**Determination of the biaxial strain in the (001) plane that yields a prescribed strain normal to the plane in Y3ZnTlP4 (P-43m)**

The aim is a strain normal to the plane of −1.60 % for Y3ZnTlP4 (P-43m), with a tolerance of 0.20 %. The required biaxial strain in the (001) plane is located by a series of PBE calculations in the unnamed code. The settings considered here are restricted to -1.6, -0.8, +0.8 and +1.6 %.

An initial run is made at −0.8 % and results in 0.80 %. It is known that a crystal that is stretched in a plane usually gets thinner across it. With the current value too high, the calculation was therefore repeated at +0.8 %, which yielded −0.79 %. From a straight line through the two most recent results, the target is expected at about +1.62 %. The run is made at +1.6 %, the nearest available setting, and gives −1.57 %. The target is thus reached within the tolerance, and the search was completed after three runs.